There are 15 crystals of four elements to choose from. We look for one with a maximum zone-centre phonon frequency without LO shift of 317.61 cm⁻¹, within 20.00 cm⁻¹, calculating one candidate at a time with PET-MAD-S 1.6 in UPET 0.3.1.

The table below lists the volume per atom of each candidate, as known from earlier calculations.

| candidate | volume per atom (Å³) |
|---|---|
| CaMgBiF (P4/nmm) | 22.34 |
| Al2Ga4SbP5 (Pm) | 21.66 |
| Zr2CdPbS6 (Pmm2) | 26.47 |
| La4ZnHgSe8 (I-4) | 32.18 |
| Al2GaInSb4 (Cm) | 30.67 |
| TiTa2CN2 (Amm2) | 11.40 |
| ZnGaAuSe3 (Cm) | 24.03 |
| Hf2Mo2CN3 (R-3m) | 11.18 |
| TaSi3Ge2C2 (Cmm2) | 15.66 |
| CuGePF (P4/mmm) | 14.86 |
| CuAuPdSn2 (P3m1) | 18.92 |
| LaYPt4Sn4 (P4mm) | 22.20 |
| Cd4Hg3Te6Se (R3m) | 34.43 |
| Y2ScInN4 (I-4m2) | 13.40 |
| Zn2SiGeN4 (Pc) | 10.79 |

Among crystals of four elements, a larger volume per atom has in earlier results mostly gone together with a lower maximum zone-centre phonon frequency without LO shift. The search draws on this tendency.

The search starts with Al2Ga4SbP5. The result is 443.39 cm⁻¹. The value lies above the target. A larger volume per atom is called for, and ZnGaAuSe3, at 24.03 Å³, gives 257.41 cm⁻¹. Through the two latest results we draw a straight line, which meets the target near a volume per atom of 23.26 Å³. We take CaMgBiF, with 22.34 Å³, and obtain 307.04 cm⁻¹. This lies within the tolerance. This crystal is the one that was sought.